### Finding the strain along [0001] under uniaxial stress that gives NiSb (NiAs type) its wanted transverse strain

Calculations with LDA in CP2K 2026.2 tell us at which strain along [0001] under uniaxial stress the transverse strain of NiSb (NiAs type) equals 0.3 % within 0.1 %. The available runs use -2, -1, +1 and +2 %, and nothing lies in between.

The search begins at +1 %, which gives -0.3 %.

So far the value is too low. We know that a crystal that is stretched in one direction usually shrinks across it. This points to -1 % as the next setting, and it yields 0.3 %.

With this value inside the tolerance, no further run is needed.